Suppose a minimum direct gap of 0.42 eV is required, within 0.10 eV. Which of 14 crystals that contain gallium provides it? We calculate candidates one at a time, using VASP with revTPSS. These values were computed on structures relaxed beforehand with r2SCAN.

Already available for each candidate is its mean atomic mass, as listed here.

| candidate | mean atomic mass (u) |
|---|---|
| Al3Ga2InAs6 (Pm) | 65 |
| Zn2AlGa3O8 (R-3m) | 35 |
| Ga2O3 (C2/m) | 37 |
| GaPbBO4 (Pnma) | 50 |
| Ga2O3 (Ia-3) | 37 |
| Al3Ga2InN6 (Pm) | 35 |
| Ga5P4N (Imm2) | 49 |
| ScGaIn2N4 (C2/m) | 50 |
| GaSnBO4 (Pnma) | 38 |
| AlGa2Sb2As (Imm2) | 81 |
| YGa5N6 (P-3m1) | 43 |
| AlGa3Sb4 (Amm2) | 90 |
| Sc2Ga2InN5 (R3m) | 41 |
| GaBAs2 (Cm) | 58 |

For crystals that contain gallium, a higher mean atomic mass mostly goes with a smaller minimum direct gap, as earlier results show. We use this to choose. For ScGaIn2N4, the first candidate, the result is 1.16 eV. To bring the value down, GaBAs2 is calculated (mean atomic mass 58 u, higher): 0.35 eV. That result matches the target of 0.42 eV, and the search stops after two runs.